The question is which of 10 films with (010) faces that contain nitrogen has an ionisation energy of 4.03 eV, within 0.07 eV. The ionisation energy is calculated with PBE in the unnamed plane-wave code, one candidate at a time.

Previous calculations provide the mean nearest-neighbour distance for all candidates, as follows:

| candidate | crystal structure | film | mean nearest-neighbour distance (Å) |
|---|---|---|---|
| ScAl3Ga2N6(010) | C2/m | 13.4 Å | 2.009 |
| AlGa4InN6(010) | Cm | 9.8 Å | 1.920 |
| TaAlN2O(010) | Cc | 12.2 Å | 1.819 |
| YSc3Ga2In3N9(010) | – | 7 Å, Ga at the surface | 2.207 |
| SiGeSnN4(010) | P2_1/m | 4.7 Å | 1.779 |
| Sc2InN3(010) | Immm | 6.9 Å | 2.236 |
| GaIn3N4(010) | Cm | 3.5 Å | 1.964 |
| YInB2N4(010) | Cm | 7.2 Å | 1.660 |
| YSc3In3Bi2N9(010) | – | 7 Å, Bi at the surface | 2.283 |
| YSc3Al2In3N9(010) | – | 7 Å, Al at the surface | 2.173 |

For films with (010) faces that contain nitrogen, earlier results show a lower ionisation energy mostly in those with a larger mean nearest-neighbour distance. The search follows this. I started with AlGa4InN6(010). Its ionisation energy comes out as 6.02 eV. Too high. I moved to a larger mean nearest-neighbour distance with YSc3In3Bi2N9(010) (2.283 Å), which gives 3.69 eV. The last two results give a linear estimate of about 2.230 Å for the mean nearest-neighbour distance. Among the remaining candidates, Sc2InN3(010) is nearest at 2.236 Å. It gives 4.05 eV. That meets the target of 4.03 eV, and the search stops after three runs.